Here I determine, with PBEsol calculations in VASP, the strain along [001] under uniaxial stress at which Al3Ga2InN6 (Cm) has a band gap of 1.922 eV within 0.008 eV. Only the settings -0.5, 0, +0.5 and +1 % can be calculated here.

My first run is at 0 % and yields 1.975 eV.

That is too high, and from one run I cannot tell which way to go, so I make a second run at −0.5 %. It gives 2.011 eV.

The last step went the wrong way, so I go to +1 % instead, which gives 1.899 eV.

A linear estimate from the last two runs puts the target near +0.69 %, so I run at +0.5 %, the closest available setting. It gives 1.938 eV.

None of the available settings gives a result within the tolerance. The target of 1.922 eV sits between the values for +0.5 % and +1 %, which are neighbours. Of the two, +0.5 % is closer, at 1.938 eV. Drawing a straight line between them, I estimate the target at about +0.71 %.

The table below lists all runs described above, in the order I made them.

```
strain (%)  band gap (eV)
0                   1.975
−0.5                2.011
1                   1.899
0.5                 1.938
```